### Density of Ge3N4 (P6_3/m) as a function of biaxial strain in the (0001) plane

We look for the biaxial strain in the (0001) plane at which Ge3N4 (P6_3/m) has a density of 5.541 g/cm³. A deviation of up to 0.010 g/cm³ is accepted. Each run is a PET-OMAD-S calculation with UPET 0.3.1. Only the settings -3.6, -2.4, -1.2 and 0 % are available for runs.

The first run, at -2.4 %, gives 5.447 g/cm³. The last result is too low. The relevant physics is that stretching a crystal usually lowers its density. -3.6 % lies on the side this suggests. Its result is 5.541 g/cm³. At -3.6 %, the result of 5.541 g/cm³ is close enough to 5.541 g/cm³. We stop here after two runs.